Selecting from crystals of space group Cmmm by maximum zone-centre phonon frequency without LO shift

This record asks which of 10 crystals of space group Cmmm has a maximum zone-centre phonon frequency without LO shift of 614.2 cm⁻¹, to within 20.0 cm⁻¹. The maximum zone-centre phonon frequency without LO shift is calculated for one candidate at a time with CHGNet 0.3.0 in the chgnet package. Earlier calculations give the following values of volume per atom for the candidates:

| candidate | volume per atom (Å³) |
|---|---|
| SiGeO4 | 8.9 |
| HfWO4 | 12.7 |
| TiW | 16.2 |
| ZrSiO4 | 10.5 |
| CoNiF4 | 11.9 |
| TiSiO4 | 9.3 |
| HfSiO4 | 10.3 |
| IrRuO4 | 10.9 |
| Ta2O5 | 14.1 |
| MnCuF4 | 12.6 |

Earlier results for crystals of space group Cmmm show that those with a larger volume per atom mostly have a lower maximum zone-centre phonon frequency without LO shift, and this guided the choice of candidates.

1. CoNiF4 is calculated first and gives 393.4 cm⁻¹.
2. With the result too low, the next choice is HfSiO4, which has a smaller volume per atom (10.3 Å³). The calculation gives 853.6 cm⁻¹.
3. Taking the last two results as points on a straight line places the target at a volume per atom near 11.1 Å³. With 10.9 Å³, IrRuO4 is the nearest remaining candidate. It gives 601.3 cm⁻¹.

The result lies within the tolerance, which makes this the crystal being looked for.